**Mean nearest-neighbour distance of LiF (rock salt) as a function of share of Li replaced by Ag**

We search for the share of Li replaced by Ag that brings the mean nearest-neighbour distance of LiF (rock salt) to 1.99 Å. The tolerance is 0.02 Å. All runs use PBEsol in Quantum ESPRESSO. The settings available for runs are 0, 25, 50 and 100 %, and no others.

We start at 50 %. The result is 2.33 Å.

This is too high. One run does not show which way to go. A second run at 0 % gives 2.00 Å. This is close enough to the target of 1.99 Å. The search is complete.